The aim is the biaxial strain in the (100) plane at which Ga2AsP (Cm) has a mean nearest-neighbour distance of 2.3526 Å, within 0.0020 Å. Runs with LDA in GPAW are used to find it. The available settings are limited to -3, -2, -1 and 0 %.

The run at 0 % comes first and gives 2.3738 Å.
It is known that stretching a crystal usually moves its atoms apart. The value so far being too high, -1 % was chosen next and gave 2.3646 Å.
A straight line through the last two runs reaches the target at about -2.3 %. The nearest available setting, -2 %, gives 2.3532 Å.
This meets the target of 2.3526 Å within the tolerance, and the search stops after three runs.